# Picking a crystal from films that contain nickel by its maximum atomic spin moment

Goal: find which of 8 films that contain nickel comes to a maximum atomic spin moment of 0.9 μB, within 0.1 μB. I ran vdW-DF-cx in SIESTA, one candidate after another. I used structures that had already been relaxed with PBEsol. Earlier calculations already give the density of states near the Fermi level for all candidates. Here they are:

```
candidate	crystal structure	film	DOS within 0.2 eV of the Fermi level (states/eV per atom)
CoNiRu(010)	Pmm2	8.9 Å	1.50
Fe5CoNi2(010)	Cmm2	5.8 Å	1.01
Fe3Co2Ni5(110)	–	9 Å, Co at the surface	1.03
FeNi(100)	P4/nmm	6.1 Å	1.13
Fe3Ni5Ru2(110)	–	9 Å, Ru at the surface	1.49
FeNiB(010)	Ima2	10.0 Å	0.79
Ni5Pd(001)	P2/m	18.3 Å	1.72
NiCu(001)	C2/m	8.5 Å	1.24
```

In earlier results for films that contain nickel, the maximum atomic spin moment is mostly smaller when the density of states near the Fermi level is higher. This trend guides the choice.

I began with Fe3Ni5Ru2(110) and got 2.5 μB. Too high. I moved to Ni5Pd(001), whose density of states near the Fermi level is higher at 1.72 states/eV per atom, and got 0.7 μB. To bring the value up I chose CoNiRu(010), with a lower density of states near the Fermi level (1.50 states/eV per atom). It gives 1.6 μB. After three runs, the search ends without a match. Going by the results so far and the rule I used to pick candidates, the crystal I am after should have a density of states near the Fermi level between 1.50 states/eV per atom and 1.72 states/eV per atom, but none of the untried candidates falls in that range. The closest I got was Ni5Pd(001), at 0.7 μB.